The search covers 10 crystals of 5 elements for an effective hole mass of 0.476 mₑ, within 0.040 mₑ. Each candidate is run separately with PBE in GPAW 26.7.0. The structures were relaxed beforehand with LDA, a different method. The table lists the band gap of each candidate, as known from earlier calculations.

```json
[
  {"candidate": "NaLiTaNbO6", "structure": "R3", "band gap (eV)": 3.276},
  {"candidate": "ScAl6Ga3In2P12", "structure": "P1", "band gap (eV)": 1.586},
  {"candidate": "Zn8Cd2Te5Se4S", "structure": "Pm", "band gap (eV)": 0.605},
  {"candidate": "Zn8Cd2Te3Se4S3", "structure": "Pm", "band gap (eV)": 0.751},
  {"candidate": "ZrTiSn2S2O4", "structure": "I4mm", "band gap (eV)": 0.482},
  {"candidate": "Zn5CdTeSe3S2", "structure": "Cm", "band gap (eV)": 0.861},
  {"candidate": "ZrTiCd2S2O4", "structure": "I4mm", "band gap (eV)": 0.862},
  {"candidate": "Ba2SrCaTi4O12", "structure": "Imm2", "band gap (eV)": 2.067},
  {"candidate": "Zn5CdTe2Se3S", "structure": "Cm", "band gap (eV)": 1.042},
  {"candidate": "Zn8Cd2TeSe4S5", "structure": "Pm", "band gap (eV)": 1.068}
]
```

Earlier results for crystals of 5 elements show that a larger band gap mostly goes with a larger effective hole mass, which guides the choice.

The search starts with Zn5CdTeSe3S2, which gives 0.288 mₑ. To go up, the next choice is Zn5CdTe2Se3S, whose band gap of 1.042 eV is larger. It gives 0.262 mₑ. Moving away from the target, Zn5CdTe2Se3S shows that band gap is not the only factor. The search goes on. Since the result falls short of the target, the next candidate is chosen with a larger band gap. This is ScAl6Ga3In2P12, with a band gap of 1.586 eV, and its calculation yields 0.462 mₑ. This crystal is the one the search was looking for.